Reaching a target density for ZnSe (zinc blende) by varying the share of Se replaced by Te

Using the unnamed code with PBE+U, we search for the share of Se replaced by Te at which the density of ZnSe (zinc blende) comes to 5.14 g/cm³ within 0.02 g/cm³. The calculations are limited to a fixed set of settings, namely 0, 25, 50, 75 and 100 %.

We start at 50 %, which gives 5.25 g/cm³. Since the result is too high and the direction is not yet known, a second run at 75 % is needed. It yields 5.32 g/cm³. A straight line through the last two runs reaches the target at about 11 %. The nearest available setting is 0 %, which gives 5.04 g/cm³. From a linear estimate based on the last two runs, the target lies at about 27 %. Running at 25 %, the nearest available setting, yields 5.15 g/cm³. That is within the tolerance, so the search stops here.

The following table brings together each of the runs described above, kept in their original order.

| share replaced (%) | density (g/cm³) |
|---|---|
| 50 | 5.25 |
| 75 | 5.32 |
| 0 | 5.04 |
| 25 | 5.15 |